NaAu2 (cubic Laves): locating the pressure that yields a chosen change in volume per atom

For NaAu2 (cubic Laves), the pressure is sought at which the change in volume per atom equals -7.514 % to within 0.300 %. The change in volume per atom is calculated with PBE using CP2K 2026.2. The accessible settings are limited to 2.5, 5, 7.5 and 10 GPa, and the answer is therefore confined to these values.

At 2.5 GPa, the result was -2.993 %. Because the first run was made at the extreme setting and its result was too high, the search can proceed in one direction only. The run at 7.5 GPa followed and gave -7.692 %. This result falls within the accepted tolerance around the target of -7.514 %. No further setting was tested.